### Search over biaxial strain in the (0001) plane for a target volume per atom in CdTe (wurtzite)

At which biaxial strain in the (0001) plane does the volume per atom of CdTe (wurtzite) come to 33.5 Å³, within 0.1 Å³? This is determined by calculations with Stillinger-Weber in LAMMPS. Only -3, -2, -1 and 0 % are available as settings for the runs.

At 0 %, the first calculation yields 34.4 Å³.
Status: the value is too high. It is known that stretching a crystal usually gives it more volume. Setting -1 % lies on the side this indicates, and its result is 34.0 Å³.
A straight line through the last two runs reaches the target at about -2.3 %. The nearest available setting, -2 %, gives 33.5 Å³.
That meets the target of 33.5 Å³ within the set tolerance, so no further runs are needed.